Setting pressure for a target mean nearest-neighbour distance in CsYTi2O6 (P4/mmm)

Which pressure gives CsYTi2O6 (P4/mmm) a mean nearest-neighbour distance of 2.0840 Å? The tolerance is 0.0020 Å. Runs with PBE in Quantum ESPRESSO settle this. Only the settings 0, 2.5, 5, 7.5 and 10 GPa are available for runs.

At 0 GPa the result is 2.1177 Å. The result up to now is too high. The relevant fact is that pressure usually brings the atoms closer together. This points toward 5 GPa. At 5 GPa the value is 2.1003 Å. The last two runs define a straight line. It meets the target at about 9.7 GPa. At 10 GPa, the nearest setting, the value is 2.0849 Å. The tolerance is met. The search is complete after three runs.